The target was a longitudinal speed of sound of 6.06 km/s, within 0.20 km/s, among 9 crystals of space group P4/mmm. Calculations used PBEsol in the unnamed code, one candidate at a time. Values of mean nearest-neighbour distance for all candidates were available from earlier calculations and are tabulated below.

```
candidate	mean nearest-neighbour distance (Å)
BaGe2PbO6	2.09
GaAlN2	2.07
Pt2WMo	2.71
Y2Sc5AlN8	2.19
HfNbGe2	2.64
TaNb4Mo5	2.77
PdRu	2.67
Al3NiAg2	2.62
Nb5WMo4	2.77
```

Among crystals of space group P4/mmm, a larger mean nearest-neighbour distance had mostly gone with a lower longitudinal speed of sound in earlier results. The search used this as a guide, within crystals of space group P4/mmm only. Candidate 1, TaNb4Mo5, gave a longitudinal speed of sound of 5.82 km/s. Since the value fell short of the target, PdRu was chosen for its smaller mean nearest-neighbour distance of 2.67 Å. Its result was 5.97 km/s. With this result inside the tolerance, the crystal was identified and no further candidates were examined. The search used two runs.